We sought, among 16 crystals of 5 elements, a crystal with a band gap of 2.674 eV to within 0.200 eV. Candidates were calculated one after another with HSE06@PBE using GPAW. The structures entering these calculations had been optimized with PBEsol. The known values of the mean atomic mass for the candidates are given in the following table.

| candidate | structure | mean atomic mass (u) |
|---|---|---|
| Y4TaNb2SbO16 | C2 | 45.8 |
| Li4H8BrCl3O4 | Pm | 14.3 |
| AlGa2In3As3P3 | Cm | 69.0 |
| Cs2NaLaBr5Cl | I4mm | 86.3 |
| MgHgSi2S5O | P1 | 45.7 |
| MgZn2CdSe2S2 | P2 | 61.2 |
| Cs2AlInBr4Cl2 | I4/mmm | 79.8 |
| Al5In2Sb3AsP3 | Cm | 64.1 |
| SrLi2TaNbO7 | P4/nmm | 40.6 |
| Mg2Cd6Te3Se4S | Cm | 90.9 |
| RbKY2Cd2As4 | Cm | 82.7 |
| CaLiHfNbO6 | F-43m | 41.4 |
| K3TaNbSbO9 | Amm2 | 43.8 |
| ZnAl3GaCdO8 | R3m | 32.6 |
| Zn2Cd2Te2SeS | P3m1 | 90.2 |
| MgZnCd4Te4Se2 | P3m1 | 100.6 |

The choice of candidates was guided by earlier results for crystals of 5 elements, in which a higher mean atomic mass mostly goes with a smaller band gap.

The first candidate, Li4H8BrCl3O4, gives a band gap of 6.512 eV. As the result exceeds the target, we turned to a crystal with a higher mean atomic mass, namely AlGa2In3As3P3 (69.0 u), which yields 0.943 eV. Linear estimation from the two most recent results points to a mean atomic mass of about 52.0 u. Among the remaining crystals, Y4TaNb2SbO16, with 45.8 u, is closest and gave 5.176 eV. Fitting a straight line to the last two points, the target corresponds to a mean atomic mass near 59.5 u. MgZn2CdSe2S2, at 61.2 u, is the nearest candidate left and yields 2.600 eV. As this value matches the target within the tolerance, the search ends with this crystal, after four runs in total.